For MgSnO2 (P4mm), the pressure that gives a lattice parameter a of 3.739 Å, within 0.003 Å, is sought with LDA calculations in VASP. Only the settings 0, 2, 4, 6 and 8 GPa are available for runs.

The search starts at 0 GPa and gets 3.796 Å. The current value is too high. As pressure usually shortens the lattice parameters, the search steps to 4 GPa and obtains 3.760 Å. The last two runs, joined by a straight line, point to about 6.3 GPa. 6 GPa is the closest available and gives 3.749 Å. A linear estimate from the last two runs puts the target near 7.8 GPa. The closest setting, 8 GPa, yields 3.740 Å. This is within tolerance of the target, 3.739 Å, and the search ends after four runs.